## Searching among crystals that contain tantalum for a chosen band gap

Which of 10 crystals that contain tantalum has a band gap of 3.295 eV, within 0.100 eV? To answer this, the band gap of one candidate after another is calculated with WC in Quantum ESPRESSO. Structural relaxation was carried out in advance with PBE, and the values were calculated for those structures. The table below gives the known mean atomic mass of every candidate.

| candidate | mean atomic mass (u) |
|---|---|
| Ta4AgBiO12 (P-1) | 68 |
| YTaO4 (Pbcn) | 56 |
| Ba2TaGaO6 (P4/mmm) | 62 |
| Ta2ZnO6 (P4_2/mnm) | 58 |
| LaYTa2O8 (C2) | 60 |
| TaAsO5 (Pnma) | 48 |
| LuTaO4 (P-4m2) | 70 |
| YTaO4 (Cmmm) | 56 |
| Ta2CrN3 (Immm) | 76 |
| Ta2Al4CuPt (Cmmm) | 91 |

Earlier results for crystals that contain tantalum show that those with a higher mean atomic mass mostly have a smaller band gap. This trend guides the choice of the next candidate.

We begin with Ta2ZnO6, for which the calculation gives 2.778 eV. The value is below the target. The next candidate therefore has a lower mean atomic mass: YTaO4 (Pbcn), at 56 u, gives 3.322 eV. This is the crystal the search was looking for, so no further candidates need to be checked.